Screening crystals of space group P3m1 by density of states near the Fermi level

Which of 12 crystals of space group P3m1 has a density of states near the Fermi level of 0.463 states/eV per atom, to within 0.010 states/eV per atom? The density of states near the Fermi level is calculated for one candidate at a time, with LDA in SIESTA. Structural relaxation was done beforehand, with r2SCAN+rVV10. The mean atomic mass needs no calculation, as it is known for all candidates. It is shown in the table below.

| candidate | mean atomic mass (u) |
|---|---|
| AlGa2SbN2 | 53 |
| Hf2TaSe4S2 | 102 |
| TiPt2Te3Se3 | 118 |
| ZrSi3Ge2C2 | 43 |
| TaSn2Se4S2 | 89 |
| TaPt2Se4S2 | 106 |
| HfSi2C3 | 45 |
| Si2GeC3 | 27 |
| Re2TeSe3 | 123 |
| Sn2TeSe3 | 100 |
| TaPt2Te3Se3 | 132 |
| TiSi2C3 | 23 |

Among crystals of space group P3m1, a higher mean atomic mass has mostly gone with a higher density of states near the Fermi level in earlier results. This helps us decide which candidate to try.

The search begins with TaPt2Se4S2, for which the result is 0.295 states/eV per atom. Too low. A higher mean atomic mass should help, so TaPt2Te3Se3 is next, with a mean atomic mass of 132 u. It gives 0.463 states/eV per atom. That matches the target of 0.463 states/eV per atom within the tolerance, and the search is complete after two runs.